**The volume per atom of crystals of space group Pmn2_1 that contain arsenic: a targeted screening**

Among 11 crystals of space group Pmn2_1 that contain arsenic, we seek one whose volume per atom equals 25.425 Å³ within 0.500 Å³, evaluating the candidates one after another with r2SCAN in VASP. The mean atomic mass is already known for every candidate and is listed in the table below.

| candidate | mean atomic mass (u) |
|---|---|
| AlInAsP | 61.9 |
| CoAsS | 55.3 |
| GaInAs2 | 83.6 |
| B2AsN | 27.6 |
| RuSbAs | 99.3 |
| Al2AsP | 40.0 |
| In3AsP2 | 80.2 |
| GaIn2Sb2As | 103.0 |
| GaInAsP | 72.6 |
| Ga2AsP | 61.3 |
| AlInAs2 | 72.9 |

Since earlier results for crystals of space group Pmn2_1 that contain arsenic show a higher mean atomic mass mostly accompanying a larger volume per atom, the search among them relied on this tendency.

The first calculation, for GaIn2Sb2As, yields 30.769 Å³. Since the result lies above the target, we turn to a crystal with a lower mean atomic mass, namely GaInAs2 (83.6 u), which yields 25.500 Å³. Its value matches the target of 25.425 Å³ within the tolerance, so this crystal is the one the search was looking for.